Suppose we need the volume per atom of Fe6Co (C2/m) to be 11.414 Å³, within 0.005 Å³. We find the strain along [001] under uniaxial stress that achieves this by calculating with PET-OMat-S in UPET at one setting after another. Keep in mind that the search is limited to the settings -1.5, -1, -0.5 and 0 %, because runs can only be carried out at these.

To start, we try -0.5 %, which gives 11.448 Å³. The result so far is too high. Since stretching a crystal usually gives it more volume, the next setting should lie on the side that corrects this, so we ran -1 %, which gave 11.413 Å³.

The value is within the tolerance, which completes the search after two runs. An interpolation between the runs suggests that about -0.986 % would give exactly 11.414 Å³.